# Searching among crystals that contain tantalum for a target mean nearest-neighbour distance

To find which of 12 crystals that contain tantalum reaches a mean nearest-neighbour distance of 2.8026 Å within 0.0400 Å, the candidates are calculated one by one with PET-OMat-S in UPET 0.3.1. For all candidates, the known mean atomic mass is given in the following table.

| candidate | structure | mean atomic mass (u) |
|---|---|---|
| ZrTaC2 | P3m1 | 74.0 |
| TiTaVSi6 | P2 | 49.8 |
| TaAl2SbO8 | Cm | 40.4 |
| TiTaSi2Ge2 | F222 | 71.7 |
| TaVO5 | Pmn2_1 | 44.6 |
| TaNb2MoAs8 | Pm | 88.5 |
| TaNbS8 | P422 | 53.0 |
| TaRh3 | Cu3Au type | 122.4 |
| TaNbW2 | P2/m | 160.4 |
| TaMoCN | P-6 | 75.7 |
| TaNbN2 | Pm | 75.5 |
| Ta4Nb3MoC6 | Pm | 83.6 |

As earlier results for crystals that contain tantalum show, those with a higher mean atomic mass tend to have a larger mean nearest-neighbour distance, which serves as a guide in choosing candidates. For TaAl2SbO8, the first candidate, the mean nearest-neighbour distance comes out as 1.8765 Å. Next comes TaRh3, chosen for its higher mean atomic mass of 122.4 u because the last result was too low, and it yields 2.7525 Å. Too low a result points to a higher mean atomic mass, and TaNbW2, at 160.4 u, is calculated next, yielding 2.7988 Å. This crystal is therefore the one that was sought.